This search looked for the strain along [100] under uniaxial stress that brought the density of HfTi4N5 (I4/m) to 7.352 g/cm³, within 0.005 g/cm³, using PBE calculations in VASP. Runs were possible only at -2.4, -1.6, -0.8 and 0 %.

The first calculation was done at 0 % and gave 7.247 g/cm³. At this point the result was too low. It is known that stretching a crystal usually lowers its density, so the search moved to -1.6 %. This gave 7.316 g/cm³. A linear estimate from the last two runs put the target at about -2.43 %, so the next run was at -2.4 %, the closest setting available. It gave 7.350 g/cm³. This met the target within the tolerance. In all, three runs were made.